Which of these 11 crystals of space group I4/m has a volume per atom of 11.4 Å³, within 0.2 Å³? We calculate the volume per atom one candidate at a time with PBEsol in the unnamed plane-wave code. The mean atomic mass is already known for every candidate and is listed below.

```
candidate  mean atomic mass (u)
Sr4CaO5                      47
CoAg4                        98
MgMoPb2O6                    63
Sr2ZrNbO6                    46
Mo5As4                       87
CaWPb2O6                     73
Sr2TiSnO6                    44
LuSc4N5                      42
Sr2ZrHfO6                    54
Y4ScAs5                      78
TaPt4                       192
```

Previous calculations on crystals of space group I4/m show a pattern: where the mean atomic mass is higher, the volume per atom is mostly larger as well. This steers our choice. The search opens with Sr2ZrHfO6. Its volume per atom is 13.6 Å³. To bring the value down to the target, we chose a crystal with a lower mean atomic mass, namely Sr2TiSnO6 at 44 u. The result is 12.5 Å³. The value is too high, so we went for LuSc4N5, which has a lower mean atomic mass of 42 u. It gives 11.5 Å³. This crystal meets the target of 11.4 Å³, which completes the search.